## Screening crystals that contain sodium by density

Goal: a density of 5.968 g/cm³, within 0.100 g/cm³, among 14 crystals that contain sodium. Candidates are calculated singly with MACE-MPA-0 in MACE. The table below lists the mean atomic mass of every candidate, known beforehand.

```
candidate     structure  mean atomic mass (u)
NaBiO2             C2/m                  66.0
NaNdBiI          P4/mmm                 125.8
Na7InO4            Cmmm                  28.3
NaMnAs           P4/nmm                  50.9
KNa2Nb3O9          P3m1                  33.9
Na2La2Si3O10     I4/mmm                  33.4
Na2Ga            I4/mcm                  38.6
NaSr2IO6          Fm-3m                  42.1
Na3AsH6O7            R3                  15.4
NaBSe2             Amm2                  47.9
NaZr2BiO6          Amm2                  51.0
NaLiNb2O6           R3m                  31.2
Na3LiC2O6            Cm                  16.3
K2Na2I2O         I4/mmm                  56.3
```

Earlier results hold a useful trend for crystals that contain sodium. Their densities mostly rise with their mean atomic masses, so a higher mean atomic mass points to a higher density, and this guides the choice. For the first candidate, Na2La2Si3O10, the result is 4.976 g/cm³. The value falls short of the target. A crystal with a higher mean atomic mass is next, NaZr2BiO6 with 51.0 u, and it gives 5.652 g/cm³. The linear estimate from the last two results places the target near a mean atomic mass of 59.2 u. The closest candidate left is K2Na2I2O (56.3 u), which yields 2.913 g/cm³. The step to K2Na2I2O went the wrong way, contrary to the rule of thumb. The mean atomic mass is only part of the picture. To raise the result, we choose a higher mean atomic mass. The candidate NaNdBiI (125.8 u) gives 6.003 g/cm³. Its value matches the target of 5.968 g/cm³ within the tolerance, so this is the crystal we were looking for.